The aim is to find, among 12 crystals of space group R3, a crystal whose bulk modulus is within 3.0 GPa of 97.8 GPa. Each candidate is calculated in turn with MACE-MPA-0+D3(BJ) in MACE 0.3.16. Previously calculated mean nearest-neighbour distances of the candidates are given in the table below.

```
candidate,mean nearest-neighbour distance (Å)
Sc2AlInO6,1.984
LiTaNbAgO6,1.988
LaAl2GaO6,1.965
Lu2GaInO6,2.072
LuGa3O6,1.964
Y2GaInO6,2.092
Cd2GeSnO6,1.993
LaSc2RuO6,2.073
ScGaIn2O6,2.054
AlFeBi2O6,2.021
SbAsI6,2.884
HfCd2GeO6,1.995
```

Earlier results for crystals of space group R3 show that those with a larger mean nearest-neighbour distance mostly have a lower bulk modulus, which guides the choice.

The search begins with Lu2GaInO6, with a bulk modulus of 163.8 GPa. The value exceeds the target, so Y2GaInO6, with a larger mean nearest-neighbour distance of 2.092 Å, comes next and gives 154.6 GPa. A larger mean nearest-neighbour distance should lower the result, so SbAsI6 (2.884 Å) is calculated next, giving 12.1 GPa. The search stopped without a match. A mean nearest-neighbour distance between 2.092 Å and 2.884 Å would be expected from the results and the guiding rule, but no candidate left to try falls in that range. The value closest to it was 154.6 GPa, obtained for Y2GaInO6.